We want to know at which biaxial strain in the (10-10) plane the volume per atom of AlGa2N3 (P6_3mc) reaches 10.77 Å³, within 0.02 Å³. We answer this with PBEsol calculations in VASP 6.6.1. Runs are available at -3, -2, -1 and 0 % and at no other settings.

The search opens with a run at 0 %, which gives 11.07 Å³.

The value obtained so far is too high. Since stretching a crystal usually gives it more volume, the next run uses -1 %, which gives 10.92 Å³.

Fitting a straight line through the last two runs, we expect the target near -2.0 %. The closest setting available is -2 %, and there the result is 10.77 Å³.

That is within the tolerance, and the search stops here, after three runs in total.